We want to know at which biaxial strain in the (0001) plane the volume per atom of Na5BrCl4 (R-3m) comes to 22.476 Å³, allowing a deviation of 0.060 Å³. Calculations with PET-MAD-S 1.6+D3(BJ) in UPET give the answer. The set of allowed settings is limited to -2.4, -1.2, 0, +1.2 and +2.4 %.

At 0 %, the first run gives a value of 22.168 Å³. To correct a value that is too low, we use the fact that stretching a crystal usually gives it more volume. This leads to +2.4 %, and the run gives 22.692 Å³.

If we draw a straight line through the last two results, it meets the target at roughly +1.4 %. We use the closest setting, +1.2 %, and obtain 22.442 Å³. This meets the tolerance, and the search finishes.